Selection by formation energy within a set of crystals of space group Pmn2_1

Among 13 crystals of space group Pmn2_1, the crystal with a formation energy of -2.4525 eV/atom, within 0.1000 eV/atom, was searched for by calculating candidates individually with PBE in the unnamed plane-wave code.

Values of mean nearest-neighbour distance for each candidate, taken from earlier calculations, are listed below.

| candidate | mean nearest-neighbour distance (Å) |
|---|---|
| CoAgGe2 | 2.449 |
| HfWO5 | 1.899 |
| HgCdSe2 | 2.691 |
| NiPdSi2 | 2.357 |
| MgCu2SiS4 | 2.233 |
| HfWO4 | 2.021 |
| NiRu5 | 2.623 |
| ZrVCo2Si2 | 2.392 |
| CoAgSi2 | 2.348 |
| Si2SnC | 2.086 |
| FeMoAs2 | 2.465 |
| NiPdGe2 | 2.438 |
| AlCuS2 | 2.239 |

For crystals of space group Pmn2_1, previous calculations indicate that those with a larger mean nearest-neighbour distance mostly also have a higher formation energy, and the next candidate was chosen on this basis. NiRu5 was calculated first, with a formation energy of 0.0651 eV/atom. With the result above the target, the search moved to HfWO4, whose mean nearest-neighbour distance is smaller at 2.021 Å, and obtained -2.5048 eV/atom. As the value lies within the tolerance, this is the crystal sought, found after two runs.